Tuning the band gap of GaAlN2 (R3m) by pressure

The question is at which pressure the band gap of GaAlN2 (R3m) comes to 4.58 eV to within 0.01 eV. It is answered by calculations with GLLB-SC in GPAW 26.7.0. The structures used here come from an earlier relaxation carried out with PBEsol. Calculations can be carried out at the following settings only: 0, 1.5, 3 and 4.5 GPa.

First setting: 0 GPa. Result: 4.36 eV. Since the result at the extreme setting was already too low, the search continues on the one remaining side with 1.5 GPa, which gives 4.43 eV. On a linear estimate the target lies at about 4.7 GPa. Of the settings available, 4.5 GPa is nearest. It gives 4.58 eV. The value is within the tolerance, which ends the search after three runs.